**Adjusting thickness of a film with (100) faces to reach a chosen band gap in Al4GaP5 (I-4)**

I wanted to find the thickness of a film with (100) faces at which the band gap of Al4GaP5 (I-4) reaches 1.171 eV, within 0.010 eV, using r2SCAN calculations in GPAW. Before these calculations, I relaxed all structures with PBE. Calculations can be carried out at 4.4, 8.7, 13.1 and 17.4 Å and at no other setting.

I began with a run at 8.7 Å, which gave 0.938 eV.
The value is below the target. To find the direction, I tried 4.4 Å, which gave 0.918 eV.
The last step went the wrong way, so I ran 17.4 Å, on the other side. It gave 1.173 eV.
At 17.4 Å I obtained 1.173 eV, which meets the target. In total I needed three runs.